Question: what share of Zn replaced by Cu gives ZnO (rock salt) a volume per atom of 9.509 Å³, within 0.030 Å³? Runs at several settings with SevenNet-l3i5 in SevenNet answer it. Only the following settings can be run: 0, 25, 50, 75 and 100 %.

Run 1 is at 25 %. It gives 10.009 Å³. The result lies above the target. To find the direction, a second point is calculated at 75 %. It gives 9.641 Å³. A linear estimate through the two latest runs points to about 93 %. Taking the nearest setting, 100 %, we obtain 9.508 Å³. The result falls within the tolerance. No further runs are needed.